**Searching films that contain oxygen for a chosen minimum direct gap**

Here the question is which of 13 films that contain oxygen reaches a minimum direct gap of 0.596 eV, within 0.100 eV. The candidates are calculated with PBE in VASP, one at a time.

For each candidate, the mean nearest-neighbour distance is known from earlier calculations:

| candidate | crystal structure | film | mean nearest-neighbour distance (Å) |
|---|---|---|---|
| NaTaO3(001) | Pnma | 11.1 Å | 2.007 |
| Cs2O(11-20) | – | 8 Å, Cs at the surface | 2.677 |
| La2MgTiO6(010) | P2_1/c | 8.5 Å | 2.036 |
| SiO2(001) | – | 9 Å, O at the surface | 1.596 |
| La4S5O(010) | Cm | 6.4 Å | 2.614 |
| ZrTiO4(001) | P2_1 | 5.1 Å | 1.942 |
| NaSbO3(10-11) | R-3 | 18.0 Å | 2.062 |
| LiNO2(100) | Imm2 | 9.9 Å | 1.447 |
| Sr2ZrSnO6(100) | I4/m | 8.7 Å | 2.132 |
| GeSnO4(010) | P2_1/c | 7.5 Å | 1.889 |
| Sn3S2O4(100) | – | 7 Å, S at the surface | 2.151 |
| Na2PtO2(010) | Immm | 4.6 Å | 2.140 |
| HfO2(001) | rutile | 4.9 Å | 1.999 |

Earlier results for films that contain oxygen show that those with a larger mean nearest-neighbour distance mostly have a smaller minimum direct gap, and this guides the choice of candidates. The search starts with LiNO2(100), which gives 2.685 eV. Too high. NaSbO3(10-11), with a larger mean nearest-neighbour distance of 2.062 Å, comes next. It yields 1.774 eV. This is above the target. A larger mean nearest-neighbour distance should help. La4S5O(010) has a mean nearest-neighbour distance of 2.614 Å, and its result is 2.137 eV. Contrary to the rule of thumb, La4S5O(010) takes us further from the target. This shows that the mean nearest-neighbour distance is not the only thing that matters, and we go on. With the result too high, a candidate with a larger mean nearest-neighbour distance is selected, namely Cs2O(11-20) at 2.677 Å. It yields 0.628 eV. That is close enough to 0.596 eV, and the search ends with this crystal.